**Finding the pressure that gives Ge2Sn2TeSe2S (Pm) the right lattice parameter c**

The question is which pressure gives Ge2Sn2TeSe2S (Pm) a lattice parameter c of 21.818 Å, within a tolerance of 0.040 Å. Each step is a calculation with rev-vdW-DF2, carried out in VASP. Runs are available at 0, 1.5, 3 and 4.5 GPa and at no other settings.

At 1.5 GPa, the opening run comes out at 22.292 Å. It is known that pressure usually shortens the lattice parameters. Since the value found so far is too high, the search shifts accordingly to 3 GPa, where the result is 22.036 Å. A linear estimate from the last two runs points to roughly 4.3 GPa, so the next run uses the nearest available setting, 4.5 GPa, and yields 21.828 Å. That falls inside the tolerance, which brings the search to a close.